Among 16 crystals of space group P4/mmm, we looked for one with a longitudinal speed of sound of 2.7 km/s, within 0.1 km/s. The longitudinal speed of sound was calculated with PET-OMat-S in UPET, candidate by candidate.

The volume per atom of every candidate was already known from earlier calculations. Here they are.

<table>
<tr><th>candidate</th><th>volume per atom (Å³)</th></tr>
<tr><td>PdPt</td><td>15.39</td></tr>
<tr><td>LaCoNiGe2</td><td>17.42</td></tr>
<tr><td>Zn2TeSe</td><td>21.87</td></tr>
<tr><td>Ti2AlMo</td><td>16.20</td></tr>
<tr><td>ZrNiSi2</td><td>14.56</td></tr>
<tr><td>Co2NiRu</td><td>11.59</td></tr>
<tr><td>GeSnS2</td><td>22.67</td></tr>
<tr><td>PdRuSi2</td><td>13.49</td></tr>
<tr><td>TiTaAl2Co4</td><td>12.67</td></tr>
<tr><td>AlInAs2</td><td>21.33</td></tr>
<tr><td>Hf2AlCu</td><td>17.74</td></tr>
<tr><td>NdSn2Pb</td><td>28.34</td></tr>
<tr><td>Mn5Co4Pt</td><td>12.34</td></tr>
<tr><td>Mn2NiAu</td><td>14.25</td></tr>
<tr><td>MnFe2CoPt2</td><td>13.47</td></tr>
<tr><td>Ga3Co2Ir</td><td>12.78</td></tr>
</table>

Among crystals of space group P4/mmm, a larger volume per atom had mostly gone with a lower longitudinal speed of sound in earlier results. We used this to choose.

1. Mn2NiAu was calculated first. The longitudinal speed of sound was 4.5 km/s.
2. Above the target. A crystal with a larger volume per atom was needed. We took GeSnS2 (22.67 Å³), which gave 4.3 km/s.
3. Too high. The next candidate needed a larger volume per atom. NdSn2Pb had 28.34 Å³ and gave 2.8 km/s.

The crystal matched the target. We stopped here.